**Choice of biaxial strain in the (001) plane for a required density in TiO2 (I4_1/amd)**

The density of TiO2 (I4_1/amd) depends on the biaxial strain in the (001) plane. Target: 3.97 g/cm³, tolerance 0.01 g/cm³. Each run is a Buckingham calculation in LAMMPS. We can run at -2, -1, 0, +1 and +2 % and at no other setting.

First run, at 0 %: 3.90 g/cm³. The value so far is too low. Since stretching a crystal usually lowers its density, the next setting is -1 %. It gives 3.94 g/cm³. A straight line through the last two runs reaches the target at about -1.8 %. The nearest available setting is -2 %. It gives 3.97 g/cm³. This is within the tolerance. The search ends after three runs.